## Biaxial strain in the (10-10) plane needed for a given in-plane stress in MnFe2 (CdI2 type)

Search over biaxial strain in the (10-10) plane for MnFe2 (CdI2 type). Target in-plane stress: 5.60 GPa ± 0.60 GPa. Method PBE, program GPAW 26.7.0. The available settings are -1.5, -0.75, +0.75 and +1.5 %, and no others can be run.

At −1.5 % the result is −6.30 GPa.

Current result: too low. Because more stretching needs more tensile stress, +0.75 % is the setting to try next. The run gives 2.90 GPa.

A straight line through the last two runs reaches the target near +1.41 %. Nearest available setting +1.5 % gives 5.64 GPa.

This is within tolerance of the target, so the search ends.